The goal is an effective electron mass of 0.99 mₑ for Zr2Hf3O10 (R-3m), with a tolerance of 0.01 mₑ. We vary the biaxial strain in the (10-10) plane and calculate each case with PBEsol in VASP. The available settings are limited to 0, +1.5, +3 and +4.5 %. Other settings cannot be computed.

Our first run is at 0 %. It yields 0.91 mₑ. The opening run, at one extreme of the settings, fell short of the target. Because of this, only settings on one side are left. We try +1.5 % next and obtain 0.95 mₑ.

From the last two points, a straight line predicts the target at roughly +3.0 %. At +3 %, the nearest available setting, we get 1.01 mₑ. The search ends without a match. The results for +1.5 % and +3 % bracket 0.99 mₑ, yet neither falls within the tolerance. We keep +3 % as the closest, at 1.01 mₑ. A linear estimate places the target near +2.5 %.

The following table sums up the runs. They are listed in the same order as they were performed.

| strain (%) | electron mass (mₑ) |
|---|---|
| 0 | 0.91 |
| 1.5 | 0.95 |
| 3 | 1.01 |